We are looking for a crystal among 11 films that contain germanium whose ionisation energy is 3.846 eV, give or take 0.060 eV. Each candidate is calculated separately with PBEsol in the unnamed code.

For each candidate, the mean nearest-neighbour distance is known from previous calculations:

```
candidate          crystal structure    film  mean nearest-neighbour distance (Å)
Si3Ge4C(11-20)                   R3m   3.7 Å                               2.1692
K2Ge2Pb2O7(10-10)                P-3  10.0 Å                               1.9573
CdGeN2(010)                   Pna2_1   6.9 Å                               1.9036
Mg2Ge(110)              antifluorite   9.0 Å                               2.7180
GeSn2N4(010)                  P2_1/m   8.3 Å                               1.9008
LiGeBO4(100)                     I-4   6.8 Å                               1.6005
Ge3SnTe2Se2(010)                  Cm   8.2 Å                               2.6520
Al2Ga2GeO8(001)                 C2/m  22.9 Å                               1.8314
Ti2Pt2SiGe(11-20)                R3m  10.4 Å                               2.4798
Cu2GeSe2S(100)                Cmc2_1   5.8 Å                               2.2691
Ge3TeSeS(11-20)                 P3m1   9.9 Å                               2.5097
```

Earlier results for films that contain germanium show that those with a larger mean nearest-neighbour distance mostly have a lower ionisation energy. We use this to guide the choice. The search begins with Ge3SnTe2Se2(010). Its ionisation energy is 4.647 eV. Too high. We pick Mg2Ge(110), whose mean nearest-neighbour distance is larger at 2.7180 Å, and obtain 3.841 eV. This crystal meets the target of 3.846 eV within the tolerance, so we stop after two runs.